## The strain along the line at right angles to a shortest lattice vector under uniaxial stress at which InS (single layer) reaches a target minimum direct gap

At which strain along the line at right angles to a shortest lattice vector under uniaxial stress does the minimum direct gap of InS (single layer) come to 1.961 eV, within 0.009 eV? We determine this with LDA in Quantum ESPRESSO. The calculations start from crystal structures relaxed with PBEsol. Calculations are possible at -1.5, -0.75, 0, +0.75 and +1.5 % and at no intermediate or further settings.

Our first run uses 0 % and returns 1.921 eV. The result falls short of the target, but one run alone does not indicate the direction. A second run at -1.5 % gives 2.009 eV.

From a linear estimate through the last two runs, the target lies at about -0.68 %. The closest setting we can use is -0.75 %, which gives 1.967 eV. This lies within the tolerance of the target, so the search ends.